Sought is the one among 12 films that contain chlorine whose ionisation energy equals 7.966 eV within 0.100 eV. Each candidate is calculated in turn with r2SCAN using VASP. Before these calculations, all structures had been relaxed with PBE. From earlier calculations, the band gap of every candidate is already known, as listed below.

```
candidate,crystal structure,film,band gap (eV)
Ca2ClF3(111),–,"13 Å, Cl at the surface",6.008
Sr3Cl2F4(111),–,"10 Å, Cl at the surface",5.856
Rb2BrCl(110),P4/mmm,8.7 Å,4.588
BaCl2(110),fluorite,12.9 Å,5.470
CsClO3(100),Pmn2_1,6.6 Å,6.000
Ge3Cl(0001),–,"10 Å, H-capped, Cl at the surface",0.229
AgCl(001),rock salt,5.6 Å,1.880
YClO(100),P4/nmm,9.8 Å,4.880
KClO3(100),Pnma,6.9 Å,6.188
K2HCl(11-20),R-3m,8.6 Å,3.588
KNaCl2(11-20),R-3m,10.6 Å,5.077
NaCl(110),rock salt,18.1 Å,5.144
```

Among films that contain chlorine, a larger band gap has mostly gone with a higher ionisation energy in earlier results, and the search uses this as a guide.

The first candidate is Ca2ClF3(111), with an ionisation energy of 8.976 eV. Since the result is too high, the next candidate has a smaller band gap. Rb2BrCl(110), with 4.588 eV, gives 5.620 eV. From a linear estimate through the last two results, the target lies near a band gap of 5.581 eV. The closest remaining candidate is BaCl2(110), at 5.470 eV, which gives 6.427 eV. This is too low, so a crystal with a larger band gap comes next: CsClO3(100), whose band gap is 6.000 eV. It gives 6.609 eV. Search outcome: the results so far and the rule guiding the search indicate that the wanted crystal should have a band gap between 6.000 eV and 6.008 eV. None of the untried candidates falls in that range. The closest value found was that of Ca2ClF3(111), at 8.976 eV, after four runs.